Here we look for a crystal with a band gap of 0.791 eV, within 0.100 eV, among 10 crystals of space group R-3m that contain sulfur. One candidate at a time is calculated with G0W0@PBE using VASP. As a preparation step, all crystal structures were relaxed with PBE. The mean atomic mass of each candidate is already known, as listed in the table below.

| candidate | mean atomic mass (u) |
|---|---|
| RbYS2 | 59.6 |
| NaInS2 | 50.5 |
| MgS2 | 29.5 |
| BaMgS2 | 56.4 |
| SrMgS2 | 44.0 |
| KSbS2 | 56.2 |
| InCo3SnS2 | 67.8 |
| Pb2SeS | 131.4 |
| CaMgS2 | 32.1 |
| KBiS2 | 78.0 |

Here a trend helps: among crystals of space group R-3m that contain sulfur, a higher mean atomic mass mostly goes with a smaller band gap, according to earlier results. This guides which candidate to try next.

To start, we calculate MgS2 and obtain 2.298 eV.

Because the result is too high, we choose RbYS2, whose mean atomic mass of 59.6 u is higher. Its result is 3.861 eV.

Here RbYS2 breaks the rule of thumb, since its result lies further from the target. This shows that mean atomic mass is not everything, so we keep searching. Because the result is too high, we choose Pb2SeS, whose mean atomic mass of 131.4 u is higher. Its result is 0.820 eV.

This is the crystal we were looking for, so the search is finished.